Target: an effective hole mass of 1.5 mₑ, within 0.1 mₑ. Candidates: 12 crystals of three elements. Method: rVV10 in the unnamed code, one calculation per candidate. From previous calculations, the band gap of every candidate is known. The table lists them.

```
candidate  structure  band gap (eV)
H9C14I          Pnma           2.43
WTeSe             Cm           0.74
SrPb3O4         I4mm           1.64
Sc4Te5Se          Cm           0.41
W2Te3Se        P-3m1           0.47
Sc2SnTe4        R-3m           0.41
Ge2SeS        Pmc2_1           1.10
WMoO6         Pmc2_1           1.46
Mo4TeS7           Cm           0.58
Sn2SeS          Amm2           0.45
Pb4SO3            Pm           1.32
PTeI            P3m1           0.71
```

In earlier results for crystals of three elements, a larger effective hole mass mostly came with a larger band gap, so the band gap serves as a guide. Candidate one is W2Te3Se, and it gives 0.7 mₑ. Too low, so the next pick has a larger band gap. That is Ge2SeS, at 1.10 eV, and it comes out at 0.6 mₑ. Here the rule of thumb fails: Ge2SeS lands further from the target. Band gap is clearly only part of the picture. The search continues. Since the value falls short, we turn to SrPb3O4, with a larger band gap of 1.64 eV. The result is 1.6 mₑ. This crystal meets the target, so the search is done.